Search over biaxial strain in the (11-20) plane for Zn3SeS2 (P3m1). Goal: mean nearest-neighbour distance = 2.337 Å within 0.003 Å. Runs: Stillinger-Weber, LAMMPS 22 Jul 2025. Runs are available only at -2.4, -1.2, 0, +1.2 and +2.4 %.

The first calculation, at 0 %, gives 2.365 Å. -2.4 % was chosen next because stretching a crystal usually moves its atoms apart and the value so far is too high. It gives 2.336 Å. This is within the tolerance around the target of 2.337 Å, so the search ends here after two runs. Interpolation between the bracketing runs gives about -2.32 % for 2.337 Å.